**Selecting one of the films that contain tantalum by its ionisation energy**

This section searches 12 films that contain tantalum for an ionisation energy of 4.2 eV, with a tolerance of 0.1 eV. The ionisation energy is calculated for each candidate in turn, with r2SCAN in VASP 6.6.1. The following values of band gap come from earlier calculations on the candidates.

| candidate | crystal structure | film | band gap (eV) |
|---|---|---|---|
| Ta2O5(110) | C2/c | 9.1 Å | 3.47 |
| ScTaO4(001) | P2_1 | 15.4 Å | 3.67 |
| TaCrO4(110) | I4_1md | 4.6 Å | 1.73 |
| MgTaNbO6(100) | P-42_1m | 4.7 Å | 3.51 |
| LiTaO3(11-20) | R3c | 7.8 Å | 3.58 |
| Zr2TaSiC4(11-20) | P3m1 | 6.8 Å | 0.22 |
| Sc2TaNbO8(001) | Immm | 10.3 Å | 2.46 |
| TaNO(001) | P2_1/c | 5.2 Å | 2.16 |
| TiTaAl2C4(010) | C2/m | 6.2 Å | 0.20 |
| TaNbAsP(010) | Pc | 9.6 Å | 0.00 |
| Mg2TaN3(010) | C2/m | 9.2 Å | 0.82 |
| TaTlS3(010) | Pnma | 3.5 Å | 1.58 |

Earlier results for films that contain tantalum show that those with a larger band gap mostly have a higher ionisation energy. This guides the choice of the next candidate.

Starting with Sc2TaNbO8(001), the ionisation energy comes out at 7.3 eV. That is too high, so a crystal with a smaller band gap comes next: TaNbAsP(010), whose band gap is 0.00 eV. It gives 4.2 eV. This is the crystal the search was looking for, found after two runs.